The question addressed was which of 11 crystals with the half-Heusler structure would have a minimum optical phonon frequency of 55.81 cm⁻¹ with a tolerance of 8.00 cm⁻¹. Calculations with LDA in VASP were performed on one candidate at a time.

For all candidates, the mean atomic mass was available beforehand. The values are listed below.

| candidate | mean atomic mass (u) |
|---|---|
| ZnInGe | 84 |
| LiZnP | 34 |
| LiZnAs | 49 |
| HfNF | 70 |
| CdAgSb | 114 |
| LiZnN | 29 |
| AlCuAu | 96 |
| GaNiAs | 68 |
| CuGeAs | 70 |
| LiAlGe | 36 |
| PbClF | 87 |

Earlier results for crystals with the half-Heusler structure showed that those with a higher mean atomic mass mostly had a lower minimum optical phonon frequency, and this guided the choice of candidates.

The first candidate was LiZnAs, whose minimum optical phonon frequency came out as 189.84 cm⁻¹. To lower the result, a candidate with a higher mean atomic mass was selected, namely PbClF (87 u). It gave 51.82 cm⁻¹. The crystal was therefore the one sought, and the search concluded.